We have 12 films that contain aluminium. We want one with an ionisation energy of 6.172 eV, give or take 0.070 eV. Each candidate is calculated separately with HSE03 in VASP 6.6.1. All structures had been relaxed in advance. That relaxation used PBE, a different method.

Here is a table of the band gap for all candidates. The values come from earlier calculations.

| candidate | crystal structure | film | band gap (eV) |
|---|---|---|---|
| AlGa2SbP2(11-20) | P3m1 | 6.1 Å | 0.713 |
| Al5As2P3(11-20) | R3m | 5.9 Å | 0.805 |
| AlInP2(11-20) | – | 8 Å, P at the surface | 1.995 |
| AlN(110) | zinc blende | 7.8 Å | 3.231 |
| Al2AsP(11-20) | R3m | 7.9 Å | 1.773 |
| AlBSbAs(11-20) | R3m | 7.8 Å | 1.092 |
| Al5As3P2(11-20) | R3m | 8.0 Å | 1.746 |
| Al2In2SbP3(11-20) | – | 8 Å, Sb at the surface | 1.803 |
| Al2In2P3N(11-20) | – | 8 Å, N at the surface | 1.377 |
| AlBN2(11-20) | R3m | 4.3 Å | 1.925 |
| Sc2Al3GaN6(100) | C2/m | 13.6 Å | 1.527 |
| GaAlN2(10-10) | R-3m | 5.1 Å | 0.251 |

The band gap is a good guide here. For films that contain aluminium, earlier results show that a larger band gap mostly means a higher ionisation energy. We choose candidates with this in mind.

First we calculate Al5As3P2(11-20). The result is 5.864 eV. The value lies below the target. The next candidate should have a larger band gap. AlBN2(11-20) has 1.925 eV, and it gives 5.438 eV. The result for AlBN2(11-20) is a surprise. It lies further from the target, although the band gap suggested otherwise. The band gap is not the only factor. The search continues. To raise the result, the next crystal has a larger band gap: AlN(110), at 3.231 eV. Its calculation gives 6.173 eV. This crystal fits. The search is over.